The question is which thickness of a film with (110) faces brings the band gap of CdSe (zinc blende) to 2.7 eV, within 0.1 eV. Calculations with HSE06@PBE in GPAW answer it. Geometry relaxation was done separately, with PBE. Runs are available only at 4.4, 6.6, 8.8 and 11 Å.

Run 1 at 11 Å yields 1.9 eV. The first run used the setting at one end of the range, and its value came out too low. That leaves only the settings on one side, so 8.8 Å is tried next. It gives 2.1 eV. The step was in the right direction but too small. At 4.4 Å, further along, the result is 2.7 eV. The target is 2.7 eV, and this result is within tolerance. The search ends after three runs.